The aim here is to find the strain along [1-100] under uniaxial stress at which SiGe (wurtzite) has a transverse strain of 0.171 %, to within 0.030 %. The runs were done with PBE in VASP 6.6.1. Bear in mind that we can only look at -2, -1, +1 and +2 %, since those are the settings for which runs can be done here.

At +1 %, the starting point, the result is -0.161 %.

The value so far is too low. Since a crystal that is stretched in one direction usually shrinks across it, the next setting to try is -1 %, which gives 0.171 %. That is close enough to the target of 0.171 %, and the search ends.